### Which of the crystals that contain scandium has the desired formation energy

Among 14 crystals that contain scandium, the task is to identify a crystal whose formation energy equals -0.88 eV/atom within 0.09 eV/atom. Each candidate in turn is calculated with MACE-MPA-0 in MACE. The following table collects the volume per atom of every candidate, taken from earlier calculations.

```
candidate  structure  volume per atom (Å³)
ScBiO3         P-3m1                  13.7
ScRuBi2O6         R3                  13.5
Y2ScInN4        P2/m                  13.4
ScTaGe2O6      Fm-3m                  13.3
ScSbO4         P-4m2                  11.0
Sc2O3           Pbcn                  11.5
ScZn3InO6        R3m                  12.9
Sc2AlBiO6         Cm                  12.1
Sc2GaAsN4         Pm                  13.6
Sc4GeO8         C2/m                  12.3
ScVPt2          Amm2                  16.5
ScAl2GaO6         Pm                  10.8
Sc3BiO6          R-3                  13.1
YSc2AlN4        Pmm2                  11.8
```

Earlier results suggest a useful rule for crystals that contain scandium: where the volume per atom is larger, the formation energy is mostly higher as well. The search followed this rule in choosing candidates.

The search begins with ScAl2GaO6, for which the calculation gives -2.93 eV/atom. As this is below the target, the next candidate is Sc2GaAsN4, whose volume per atom of 13.6 Å³ is larger. Its calculation yields -0.83 eV/atom. This crystal is therefore the one that was sought, found after two runs.